The aim is to establish, by TPSS calculations in Quantum ESPRESSO 7.5, the shear strain between [110] and [001] at which the minimum direct gap of KNbO3 (P4mm) equals 3.161 eV to within 0.007 eV. Before these calculations, all structures had been relaxed using HSE06. Calculations can only be run at the following settings: 0, +1.8, +3.6 and +5.4 %.

The initial run was made at 0 % and gave 2.672 eV. Because the first setting was at the edge of the range and its value was too low, the remaining settings all lie in one direction. +1.8 % follows and returns 3.095 eV. The last step went the right way but not far enough, so the next run was at +5.4 %. It gives 3.177 eV. The results at +1.8 % and +5.4 % straddle the target. A run at +3.6 %, in between, gives 3.140 eV. Neither +3.6 % nor +5.4 % gives a result within tolerance, although the target of 3.161 eV lies between them and no setting sits between the two. The closer of the pair is +5.4 %, with 3.177 eV. Interpolating linearly gives an estimate of about +4.6 %.